## Finding the strain along [010] under uniaxial stress at which La3Sc (Imm2) reaches a wanted volume per atom

Using MACE with MACE-MPA-0, we search for the strain along [010] under uniaxial stress at which the volume per atom of La3Sc (Imm2) equals 33.4 Å³, allowing 0.1 Å³. Runs can be performed at -2.4, -1.2, 0, +1.2 and +2.4 %, but not at any intermediate setting.

Starting at +2.4 %, we obtain 34.2 Å³.

The result so far is too high. Since stretching a crystal usually gives it more volume, we move to +1.2 %, which gives 34.0 Å³.

A linear estimate from the last two results points to about −2.4 %, so we run at −2.4 % and obtain 33.4 Å³.

That result meets the target of 33.4 Å³ within the tolerance, and we stop after three runs.